At which strain along [100] under uniaxial stress does the volume per atom of Al4SbAsP2 (Pmm2) come to 23.678 Å³, within 0.009 Å³? We answer this with PBE calculations in GPAW 26.7.0. Runs are available at 0, +0.5, +1 and +1.5 % and at no other setting.

A first calculation at 0 % gives 23.618 Å³. It is known that stretching a crystal usually gives it more volume. As the present result is too low, the search continues with +0.5 % and finds 23.678 Å³. With this the search reaches 23.678 Å³ within the tolerance and stops.